**Finding the right substitution energy among point defects in crystals that contain niobium**

Our candidates are 10 point defects in crystals that contain niobium. The goal is a substitution energy of 1.463 eV, within 0.090 eV. Each calculation uses PBE+D3(BJ) in VASP 6.6.1 and covers one crystal.

We already know the change in volume per atom of each candidate from earlier calculations:

```
candidate  crystal structure                      defect  change in volume (%)
NbTe2                   C2/m  In-doped, cell of 27 atoms                  1.37
NbSn2S6                P-3m1  As-doped, cell of 36 atoms                  0.08
TaNbSe2S2              P-6m2  Sb-doped, cell of 24 atoms                  3.33
NbTeSe                 P-6m2  Bi-doped, cell of 36 atoms                  0.49
NbMoSe2S2               P3m1  Cl-doped, cell of 24 atoms                 -1.53
TaNbW2Se8               Pmm2  Bi-doped, cell of 24 atoms                  1.05
ZrNbTeS3                P3m1  Al-doped, cell of 24 atoms                  2.10
NbMo3Se8                Pmm2   S-doped, cell of 24 atoms                 -0.68
NbWS4                  P-6m2  Se-doped, cell of 24 atoms                  0.96
NbMoSe3S                P3m1   P-doped, cell of 24 atoms                  0.09
```

To choose, we use what earlier results show for point defects in crystals that contain niobium. Those with a larger change in volume per atom mostly have a higher substitution energy as well.

First candidate: Sb-doped TaNbSe2S2. Its substitution energy is 3.832 eV.

Too high. The next candidate should have a smaller change in volume per atom. We choose Bi-doped NbTeSe, whose change in volume per atom is 0.49 %, and get 1.824 eV.

Using a straight line through the last two results, we aim for a change in volume per atom near -0.02 %. The best match left is As-doped NbSn2S6, at 0.08 %. It gives 1.562 eV.

The result is too high. We move to a smaller change in volume per atom and take S-doped NbMo3Se8 (-0.68 %). It gives -0.427 eV.

So far the results point to a window. The wanted crystal should have its change in volume per atom between -0.68 % and 0.08 %. That follows from the data and from the rule we searched by. But no untried candidate sits in that window, so the search closes empty. Closest so far: As-doped NbSn2S6, with 1.562 eV.